# Minimum direct gap of BaSn2PbO6 (P4/mmm) as a function of strain along [001] under uniaxial stress, and where it meets the target

Using PBE in GPAW 26.7.0, I looked for the strain along [001] under uniaxial stress that brings the minimum direct gap of BaSn2PbO6 (P4/mmm) to 1.53 eV, to within 0.01 eV. I should say that runs are possible at -0.5, 0, +0.5 and +1 % and at nothing in between.

The first run was at 0 %, with a result of 1.57 eV. This is above the target, but a single run doesn't show which way to move. A second run at -0.5 % gave 1.62 eV. A straight line through the last two runs reaches the target at about +0.40 %. The nearest setting available is +0.5 %, which gave 1.53 eV. This result is close enough to 1.53 eV, so no further runs are needed. The search took three runs in total.

I have collected all of these runs in the table below, kept in the order in which they were made.

```
strain (%)  minimum direct gap (eV)
0                              1.57
-0.5                           1.62
0.5                            1.53
```